Biaxial strain in the (0001) plane required for a specified volume per atom in Ti3Nb3Al2C4 (P-3m1)

Objective: find the biaxial strain in the (0001) plane at which the volume per atom of Ti3Nb3Al2C4 (P-3m1) reaches 12.741 Å³, within 0.040 Å³. Method: PBEsol calculations in VASP 6.6.1. Runs are available only at the following settings: -1, 0, +1 and +2 %.

At -1 %, the first result is 12.664 Å³. The current value is too low. Since stretching a crystal usually gives it more volume, the next run uses +1 %. It gives 13.021 Å³.

The target lies between the results at -1 % and +1 %, so the next run is at 0 %, between the two. It gives 12.841 Å³. The results for the adjacent settings -1 % and 0 % enclose 12.741 Å³, yet each lies outside the tolerance. The closest result belongs to -1 % and amounts to 12.664 Å³. Joining the two results by a straight line gives an estimate of about -0.6 % for the target.